### Which pressure brings Si7C (P3m1) to the target density?

Here we search for the pressure at which the density of Si7C (P3m1) equals 2.620 g/cm³ to within 0.007 g/cm³, using PBEsol in VASP 6.6.1. The settings we can compute are limited to 0, 1.5, 3 and 6 GPa.

The first run, at 0 GPa, gives 2.479 g/cm³. With the value too low at this point, the physics helps: pressure raises the density. Following that, the next setting is 1.5 GPa, which gave 2.516 g/cm³. Drawing a straight line through the last two results puts the target at about 5.7 GPa. We run at 6 GPa, the closest setting available, and get 2.619 g/cm³. With that, the result is within the tolerance and the search is done.

Below is the full list of runs described so far, in the order in which they were made.

```
pressure (GPa)  density (g/cm³)
0                         2.479
1.5                       2.516
6                         2.619
```